### Which of the crystals that contain selenium has the desired band gap

The target is a band gap of 0.676 eV, with a tolerance of 0.100 eV, and the candidates are 10 crystals that contain selenium. Their band gap is calculated one by one with r2SCANh in VASP. The crystal structures used here had been relaxed beforehand with r2SCAN.

The mean atomic mass of every candidate is already known and is listed in the following table.

| candidate | mean atomic mass (u) |
|---|---|
| Ge6TeSe5 (C2/m) | 79.9 |
| Zn2HgTe2Se (P3m1) | 110.9 |
| Zn2Cd2SeS3 (R3m) | 66.3 |
| MgSe (zinc blende) | 51.6 |
| BeSeO4 (I-4) | 25.3 |
| TlBiSe2 (I4/mcm) | 142.8 |
| In2CuAgTe2Se2 (C2) | 101.8 |
| Pb2SeS (R-3m) | 131.4 |
| ZrSnSe2S2 (Cm) | 72.0 |
| Zn3Cd2Se2S3 (R3m) | 67.5 |

The choice was guided by a trend seen in earlier results for crystals that contain selenium, namely that a higher mean atomic mass mostly comes with a smaller band gap.

For Ge6TeSe5, the first candidate, the band gap is 0.465 eV.

Since the result lies below the target, the next candidate should have a lower mean atomic mass. This is ZrSnSe2S2, with 72.0 u, and its calculation gives 0.722 eV.

This crystal is therefore the one that was sought, found after two runs.